The question was at which biaxial strain in the (001) plane the maximum zone-centre phonon frequency without LO shift of TiAl2 (Cmmm) reached 402.01 cm⁻¹, within 0.40 cm⁻¹. We answered it with EAM calculations in LAMMPS. Runs were possible only at -3.6, -2.4, -1.2 and 0 %.

The search began at 0 %, which gave 398.89 cm⁻¹. The first run sat at the edge of the available settings, and its value came out too low. That left one side to search. -2.4 % came next and gave 405.05 cm⁻¹. From the last two runs, a straight line gave about -1.2 %. We took -1.2 %, the closest available. It gave 402.28 cm⁻¹. That fell within the tolerance. No further run was needed.

The table shows each run in turn, from the first to the last.

```
strain (%)  max. phonon at Γ, no LO shift (cm⁻¹)
0                                         398.89
-2.4                                      405.05
-1.2                                      402.28
```